At which strain along [100] under uniaxial stress does the density of HfTi5N6 (C2/m) reach 7.10 g/cm³, within 0.01 g/cm³? Calculations with PBEsol in VASP 6.6.1 answer this. Runs are possible only at -1.6, -0.8, 0, +0.8 and +1.6 %.

Starting at 0 %, the result is 7.15 g/cm³. With the value too high, the search moves toward +1.6 % because stretching a crystal usually lowers its density. That run gives 7.09 g/cm³. With this result inside the tolerance, the search for 7.10 g/cm³ is complete.